A target shear modulus in crystals that contain niobium

The goal: among 10 crystals that contain niobium, find a shear modulus of 162 GPa. Within 4 GPa is fine. The shear modulus comes from PET-OMat-S, run in UPET, candidate by candidate. Earlier calculations gave the formation energy for every candidate. The table lists them.

| candidate | structure | formation energy (eV/atom) |
|---|---|---|
| NbGaPt | half-Heusler | -0.59 |
| NbNiSi | half-Heusler | -0.38 |
| TiTa8NbMo2 | P-1 | -0.05 |
| NbSiBi | P4/nmm | -0.18 |
| Nb4CrN5 | C2/m | -0.82 |
| TaNbC | Pm | -0.57 |
| TaNbC | P3m1 | -0.57 |
| Ti6NbCrC4 | P-6m2 | -0.55 |
| HfNb7N8 | P2/m | -1.05 |
| Ta3Nb3PN5 | C2 | -0.93 |

We look at earlier results for crystals that contain niobium. Those with a higher formation energy mostly show a lower shear modulus. So we choose with that in mind. The first run is TiTa8NbMo2, and it gives 46 GPa. The value is too low, so we move to a lower formation energy. We take Ta3Nb3PN5 (-0.93 eV/atom) and get 168 GPa. Draw a straight line through the last two results. Target at a formation energy of about -0.89 eV/atom. So we take Nb4CrN5, whose formation energy is -0.82 eV/atom. That gives 97 GPa. Here is where the search stands after three runs. Going by the results and the rule that guided us, the crystal we want should have a formation energy between -0.93 eV/atom and -0.82 eV/atom. No candidate left to try sits in that window. The closest result was for Ta3Nb3PN5, with 168 GPa.